I want to know at which biaxial strain in the (100) plane the minimum direct gap of Si2GeO6 (C222) comes to 4.86 eV, within 0.04 eV. To find out, I run PBE calculations in CP2K. The settings at which I am able to carry out runs are -3, -1.5, 0, +1.5 and +3 %.

I start with a run at 0 % and obtain 4.68 eV. That is too low, and a single run does not tell me which way to go, so I make a second run at −1.5 %. It gives 4.85 eV. With this I have reached 4.86 eV within the tolerance, after two runs in all.